Which biaxial strain in the (001) plane gives Fe3CoNiPt (P4mm) a volume per atom of 11.801 Å³, within 0.010 Å³? Calculations with SevenNet-l3i5, carried out in SevenNet, settle this. Calculations are available only at -1, -0.5, 0, +0.5 and +1 %.

A first run at 0 % gives 11.856 Å³.

So far the value is too high. The relevant fact is that stretching a crystal usually gives it more volume. Accordingly, -0.5 % is tried next. Its result is 11.806 Å³.

This result is within the tolerance. No further run is needed.